At which strain along [100] under uniaxial stress does the uniaxial stress of YSc3AlInN6 (Pmm2) come to 2.7 GPa, within 0.6 GPa? The following runs with MACE-MPA-0 in MACE settle this. Only the settings -1.6, -0.8, +0.8 and +1.6 % can be used for runs.

The search begins with a run at -1.6 %, which gives -5.7 GPa. The current value is too low. Since more stretching needs more tensile stress, the next setting has to lie on the side that corrects this, which is -0.8 %. It gives -2.8 GPa. A linear estimate based on the last two runs points to about +0.72 %. At +0.8 %, the closest setting available, we obtain 2.7 GPa. That is close enough to 2.7 GPa to fall within the tolerance, and the search stops after three runs.